The energy above the undeformed crystal of TlBiS2 (R-3m) is to be brought to 6.7 meV/atom, within 0.3 meV/atom, by choice of the uniaxial strain along x. Runs at several settings are calculated with PBEsol in the unnamed code. No settings other than -3, -2.4, -1.8, -1.2 and -0.6 % are accessible for the runs.

At -1.8 %, a value of 2.4 meV/atom is found in the first run.

It is known that the energy rises as the crystal is deformed further. With the current value too low, the search was therefore moved to -3 %, which gave 6.7 meV/atom. This result is accepted, as it falls within the tolerance of the target. The search required two runs.